We look for the pressure that gives Al5CoCu3 (P2/m) a density of 4.93 g/cm³, within 0.01 g/cm³. Each run is a PBEsol calculation in VASP. Runs were possible at a fixed set of settings only. These were 0, 2, 4 and 6 GPa.

We start at 0 GPa. The result is 4.68 g/cm³. The search tries 4 GPa next and gets 4.85 g/cm³. The reason for this choice is simple. The value was too low, and pressure raises the density.

Fitting a straight line to the last two runs gives about 5.9 GPa. So the next run is at 6 GPa. It gives 4.93 g/cm³. That meets the target of 4.93 g/cm³, so the search is over.